We search 11 crystals with the zinc-blende structure for a Debye temperature of 263.5 K, within 30.0 K, calculating one candidate at a time with MACE-MPA-0+D3(BJ) in MACE 0.3.16.

The mean atomic mass is already known for every candidate and is listed below:

```
candidate,mean atomic mass (u)
AlN,20
GaSb,96
GeC,42
CdS,72
AlAs,51
MgSe,52
SiC,20
ZnO,41
CdTe,120
CdSe,96
ZnSe,72
```

To decide which candidate to try, we rely on earlier results for crystals with the zinc-blende structure, in which those with a higher mean atomic mass mostly have a lower Debye temperature.

We start with CdSe and obtain a Debye temperature of 154.7 K.

As this falls short, the next choice is CdS, whose mean atomic mass of 72 u is lower, and its result is 183.6 K.

The value is too low. A lower mean atomic mass should help, so we take MgSe, whose mean atomic mass is 52 u, and obtain 261.7 K.

This crystal satisfies the target of 263.5 K, which ends the search.